From a set of 12 crystals that contain aluminium, a crystal with a density of 8.0 g/cm³, allowing a deviation of 0.2 g/cm³, is to be found. Each candidate is calculated individually in ABINIT at the WC level. Before the search, the mean atomic mass of each candidate is already available, as shown in the following table.

```
candidate	structure	mean atomic mass (u)
Al2Pt	antifluorite	83.01
AlBP2	P-4m2	24.93
AlBiO3	P4mm	56.79
GaAlP2	P-4m2	39.66
Al2SbAs	P3m1	62.66
MgAl	R-3m	25.64
TiAl	P4/mmm	37.42
LiHfAlPd	F-43m	79.71
AlBiO3	cubic perovskite	56.79
AlSbP2	P3m1	52.67
BaAl2	cubic Laves	63.76
GaAlP2	P3m1	39.66
```

Candidates are selected using a trend found in earlier results for crystals that contain aluminium: those with a higher mean atomic mass mostly have a higher density.

The search starts with MgAl, which gives 2.2 g/cm³. This result is below the target, so a crystal with a higher mean atomic mass is taken next: BaAl2, whose mean atomic mass is 63.76 u. It gives 4.3 g/cm³. A higher mean atomic mass is sought in the next candidate because the last result lies below the target. This leads to Al2Pt, with 83.01 u, which gives 8.0 g/cm³. Since 8.0 g/cm³, obtained for Al2Pt, is within the accepted tolerance, Al2Pt is taken as the result of the search.